# A wanted strain normal to the plane for KLiTa2O6 (R3), reached by changing the biaxial strain in the (0001) plane

Search over biaxial strain in the (0001) plane for KLiTa2O6 (R3). Target strain normal to the plane: 0.6 % within 0.1 %. Each run is a PBE calculation in VASP 6.6.1. Calculations can be done for -2.4, -1.2, +1.2 and +2.4 % and for no other settings.

Run 1, at +1.2 %: −0.9 %. The result is too low. From physics, a crystal that is stretched in a plane usually gets thinner across it. That points to −2.4 % as the next setting. −2.4 % gives 0.6 %. This lies within the tolerance. The search ends.